For WMoTe4 (single layer), we vary the biaxial strain in its plane until the film height matches 3.63 Å within 0.01 Å. All runs use LDA in VASP. The available settings are limited to -1.5, -0.75, 0, +0.75 and +1.5 %.

At 0 %, the first calculation yields 3.61 Å. Since one run alone does not reveal the direction and the value is too low, we try +1.5 % next and obtain 3.57 Å. From a straight line through the two most recent runs, the target lies at roughly -0.75 %. At -0.75 %, the closest available setting, we find 3.63 Å. This value is within the tolerance, which ends the search.